## Progress on finding the biaxial strain in the (001) plane that gives Sr2HfRuO6 (P4/mmm) the wanted volume per atom

For Sr2HfRuO6 (P4/mmm) we set out to find the biaxial strain in the (001) plane at which its volume per atom reaches 12.846 Å³, within 0.030 Å³, by calculation with MACE-MPA-0 in MACE 0.3.16. The calculations could only be carried out at -3.6, -2.4, -1.2 and 0 %, so the answer has to be read from these settings.

The search opened with a run at 0 %, which gave 13.461 Å³. Since stretching a crystal usually gives it more volume, and the value found so far was too high, the search shifted to −2.4 %, where the result was 13.051 Å³. The last two runs, joined by a straight line, point to about −3.6 %. At −3.6 %, the nearest setting we could use, the calculation gave 12.849 Å³. Since this is within the tolerance, the search was complete.